Finding the share of C replaced by Ge that gives SiC (zinc blende) a chosen mean nearest-neighbour distance

Calculations with PBEsol in Quantum ESPRESSO determine the share of C replaced by Ge that brings the mean nearest-neighbour distance of SiC (zinc blende) to 2.25 Å within 0.03 Å. Runs are possible only at 0, 37.5, 50, 87.5 and 100 %.

First run at 100 % gives 2.40 Å.

87.5 % is tried next, as the first run, made at the outermost setting, came out too high and left settings on one side only. Result: 2.25 Å. This meets the target: 2.25 Å at 87.5 %, reached in two runs.